### The band gap as a criterion for choosing among crystals that contain oxygen

Among 13 crystals that contain oxygen, one with a band gap of 3.02 eV, within 0.10 eV, is wanted. Calculations with PBE in the unnamed code treat one candidate at a time. The volume per atom of each candidate has been calculated before. The table that follows reports these results.

| candidate | volume per atom (Å³) |
|---|---|
| Ce3HfO8 (P4/mmm) | 12.9 |
| ZnBe2O3 (P6/mmm) | 15.7 |
| TaBiO (P-6m2) | 18.2 |
| TiO2 (I4/m) | 12.2 |
| Ir3O (Im-3m) | 15.2 |
| Hf2O3 (P1) | 13.5 |
| Cd3O2 (R-3m) | 18.8 |
| Be2H3O (P-3m1) | 10.2 |
| Cd2HgO3 (R-3m) | 15.8 |
| Ca2SnO3 (P6/mmm) | 17.6 |
| SnO2 (P4_2/mmc) | 20.4 |
| ZnO (Pmmn) | 13.5 |
| SiO2 (Immm) | 11.5 |

Among crystals that contain oxygen, a larger volume per atom has in earlier results mostly gone together with a smaller band gap. The search draws on this tendency.

The search starts with Cd2HgO3. The result is 0.00 eV. The result falls short of the target. We therefore turn to Be2H3O, whose volume per atom of 10.2 Å³ is smaller. Its value is 4.21 eV. The straight line through the previous two results points to a volume per atom of about 11.8 Å³. The nearest candidate left is SiO2, whose volume per atom is 11.5 Å³. The result is 3.02 eV. The tolerance is satisfied. The search ends with this crystal.